## Adjusting pressure in Zn4SeS3 (P-43m) until the lattice parameter a matches the target

Question for this entry: at which pressure does the lattice parameter a of Zn4SeS3 (P-43m) come to 5.17 Å (within 0.01 Å)? I answer it with PBEsol runs in VASP. My runs have to be done at one of 0, 5, 10 and 15 GPa.

First setting tried: 0 GPa. Result: 5.43 Å. The current value is too high, and pressure usually shortens the lattice parameters. That points me to 5 GPa, which came out at 5.32 Å.

The last two runs, joined by a straight line, point to about 11.8 GPa. The closest I can take is 10 GPa, which gives 5.24 Å. Drawing a straight line through the last two points puts the target near 14.4 GPa. At 15 GPa, the nearest available, the result is 5.17 Å. That matches 5.17 Å within tolerance. Done.

Below is each run I described above, listed in the order of running.

```json
[
  {"pressure (GPa)": 0, "a (Å)": 5.43},
  {"pressure (GPa)": 5, "a (Å)": 5.32},
  {"pressure (GPa)": 10, "a (Å)": 5.24},
  {"pressure (GPa)": 15, "a (Å)": 5.17}
]
```